**Searching crystals of space group Imm2 for a target volume per atom**

Among 11 crystals of space group Imm2, the aim is to find one whose volume per atom equals 10.20 Å³ to within 0.80 Å³. Candidates are calculated one after another with PET-OMat-S in UPET 0.3.1.

For all candidates, the mean atomic mass is already available, as listed below.

```
candidate	mean atomic mass (u)
Zn2CdHg2Te5	128
SnPb2TeS2	121
Al3Sb2P	59
AlB2N3	15
Ti3Nb2C2N3	40
Ga2BSb2As	78
Ta2CN	97
Ba3SrNi4O8	54
HfNb3N4	64
HfTiVN3	53
Al4In4Bi4As3P	104
```

For crystals of space group Imm2, earlier results indicate that the mean atomic mass and the volume per atom mostly rise together: a higher mean atomic mass tends to accompany a larger volume per atom. The choice of candidates follows this.

The calculation for Ga2BSb2As, taken first, yields 23.75 Å³.

This result is too high, so the next candidate has a lower mean atomic mass: Ti3Nb2C2N3, with 40 u. It gives 10.44 Å³.

With this result the search for a crystal matching 10.20 Å³ is complete.